The task is to find, among 12 crystals of two elements, a crystal with a basal-plane product of resistivity and mean free path of 25.2 ×10⁻¹⁶ Ω m², within 0.9 ×10⁻¹⁶ Ω m². We calculate the basal-plane product of resistivity and mean free path for one candidate after another, with PBE+D3(BJ) in VASP 6.6.1. For reference, we list the volume per atom of each candidate. These values come from earlier calculations.

| candidate | volume per atom (Å³) |
|---|---|
| Ca2N (R-3m) | 23.0 |
| InBi (P4/nmm) | 29.5 |
| InP (P4/nmm) | 21.4 |
| InAs (P4/nmm) | 23.4 |
| NbTe2 (P6_3/mmc) | 24.9 |
| ScCl (R-3m) | 22.8 |
| InSb (P4/nmm) | 27.6 |
| NiS (P4/nmm) | 15.6 |
| TaS2 (R-3m) | 18.8 |
| NbO2 (R3m) | 12.3 |
| NbTe2 (R3m) | 25.3 |
| TaS2 (CdI2 type) | 18.5 |

In earlier results for crystals of two elements, crystals whose volume per atom is larger mostly have a basal-plane product of resistivity and mean free path that is larger. This gives us a reasonable order in which to try the candidates. For InSb, the first crystal we calculate, the basal-plane product of resistivity and mean free path is 22.9 ×10⁻¹⁶ Ω m². This is too low, so we turn to a crystal with a larger volume per atom: InBi, whose volume per atom is 29.5 Å³. It gives 25.7 ×10⁻¹⁶ Ω m². With this, the target of 25.2 ×10⁻¹⁶ Ω m² is met, and the search among the crystals ends.